**Adjusting thickness of a film with (100) faces to reach a chosen minimum direct gap in Cs2SnCl6 (Fm-3m)**

Goal for Cs2SnCl6 (Fm-3m): find the thickness of a film with (100) faces that gives a minimum direct gap of 3.450 eV, to within 0.020 eV. Runs are done in VASP at the r2SCAN level. Structures used here were first relaxed at the PBE level. We can set up runs at 3.8, 7.6, 11.4 and 15.2 Å and at no other setting.

The first setting tried is 15.2 Å, which gives 3.076 eV. Too low on the first run, which already used an extreme setting. The remaining choices all lie on one side. Trying 7.6 Å: 3.319 eV. Right direction, too short a step. The next run at 3.8 Å gives 3.458 eV. Target reached, and the search ends after three runs.